To find a crystal among 10 films that contain phosphorus with an ionisation energy of 5.21 eV (within 0.07 eV), candidates were calculated one after another at the PBEsol level using Quantum ESPRESSO 7.5. From earlier calculations, the mean nearest-neighbour distance is available for all candidates. These values are listed below.

```
candidate          crystal structure                    film  mean nearest-neighbour distance (Å)
Ga5Sb2As2P(11-20)                R3m                   4.1 Å                               2.4154
ZnSnP2(110)                    I-42d                   6.0 Å                               2.3783
In2PN(11-20)                    P3m1                   5.7 Å                               2.2132
AlInP2(11-20)                    R3m                   4.0 Å                               2.3515
AlBPN(010)                        Cm                   7.7 Å                               1.7373
GaTlAsP(11-20)                  P3m1                   8.2 Å                               2.4404
SrCaPCl(110)                  P4/mmm                  15.2 Å                               2.8473
Al2GaP3(010)                       –  12 Å, P at the surface                               2.3439
CaIn2P2(11-20)              P6_3/mmc                   8.0 Å                               2.5661
CsTlP2S6(100)                   Imm2                  14.2 Å                               2.2853
```

Earlier results for films that contain phosphorus show that those with a larger mean nearest-neighbour distance mostly have a lower ionisation energy. This guides the choice among the candidates.

1. The first candidate is Al2GaP3(010), with a calculated ionisation energy of 5.55 eV.
2. With the result above the target, we turned to GaTlAsP(11-20), whose mean nearest-neighbour distance of 2.4404 Å is larger, and found 5.08 eV.
3. On a linear estimate from the two most recent results, the target corresponds to a mean nearest-neighbour distance near 2.4137 Å. The closest remaining candidate is Ga5Sb2As2P(11-20), at 2.4154 Å. Its result is 5.12 eV.
4. As the result is too low, ZnSnP2(110) was taken next because of its smaller mean nearest-neighbour distance, 2.3783 Å, and it gives 5.18 eV.

The search therefore ends with this crystal, which is the one that was sought.